**Finding a target substitution energy among beryllium-doped crystals**

Target: a substitution energy of 1.431 eV ± 0.080 eV, among 12 beryllium-doped crystals. Each substitution energy is calculated individually with PBEsol in VASP. The change in volume per atom of each candidate is known from earlier calculations:

```
candidate    crystal structure                      defect  change in volume (%)
LiTaO3                     R3c  Be-doped, cell of 40 atoms                  -1.1
Mg2Cd4TeSe5               P3m1  Be-doped, cell of 48 atoms                  -1.6
Al4BSbAs4                   Cm  Be-doped, cell of 30 atoms                  -2.4
AlGa3Sb2As2              P-4m2  Be-doped, cell of 32 atoms                  -2.1
GaAl3As4                 P-43m  Be-doped, cell of 32 atoms                  -1.7
BaSi2                     Pnma  Be-doped, cell of 24 atoms                  -1.0
ZnTe               zinc blende  Be-doped, cell of 32 atoms                  -1.5
B3AsP2                    Pmm2  Be-doped, cell of 24 atoms                   1.9
ZnO                   wurtzite  Be-doped, cell of 36 atoms                  -2.8
ZnS                     P6_3mc  Be-doped, cell of 36 atoms                  -1.6
MgGeAs2                  I-42d  Be-doped, cell of 40 atoms                  -2.1
SnS2                  I4_1/amd  Be-doped, cell of 24 atoms                  -0.6
```

Previous results for beryllium-doped crystals show change in volume per atom and substitution energy rising together in most cases, with a larger change in volume per atom usually paired with a higher substitution energy. This guides the selection.

1. For Be-doped AlGa3Sb2As2, the first candidate, the calculated substitution energy is 0.462 eV.
2. Since the value is too low, we choose Be-doped BaSi2, whose change in volume per atom is larger at -1.0 %. The result is 1.943 eV.
3. A straight line through the last two results puts the target at a change in volume per atom of about -1.4 %. Of the remaining candidates, Be-doped ZnTe comes nearest (-1.5 %) and gives 0.197 eV.
4. A linear estimate from the last two results points to a change in volume per atom near -1.1 %. The closest remaining candidate is Be-doped LiTaO3, at -1.1 %, with a result of 1.467 eV.

With this result, the sought crystal is found and the search is complete.